The goal is a maximum gap near the Fermi level of 1.042 eV for Ga2AsP (Cm), within 0.040 eV. The setting varied is the share of Ga replaced by Sn. Calculations use PBEsol in VASP 6.6.1. Only the settings 0, 5.56, 8.33 and 16.67 % are available for runs.

Run one uses 8.33 %. It yields 0.735 eV.

Since the value is too low, the setting has to change. Which way to change it is unknown after one run. The run at 5.56 % gives 0.900 eV.

The direction was right, but the step was too small. A run at 0 %, further along, follows. The result is 1.049 eV.

The target of 1.042 eV is reached within the tolerance. The search stops after three runs.